Objective: find the biaxial strain in the (100) plane at which the strain normal to the plane of Nb2W2TeSe7 (Cm) reaches -1.0 %, within 0.1 %. Method: LDA calculations in SIESTA 5.4.2. The set of permitted settings is -3, -1.5, +1.5 and +3 %. Runs outside this set are not possible.

Starting at -1.5 %, the calculation gives 0.7 %. Status: too high. Because a crystal that is stretched in a plane usually gets thinner across it, the search moves to +1.5 %, which yields -0.5 %. By a linear estimate, the target lies at about +2.8 %. Running at the nearest available setting, +3 %, gives -1.0 %. This is within tolerance of the target, and the search ends.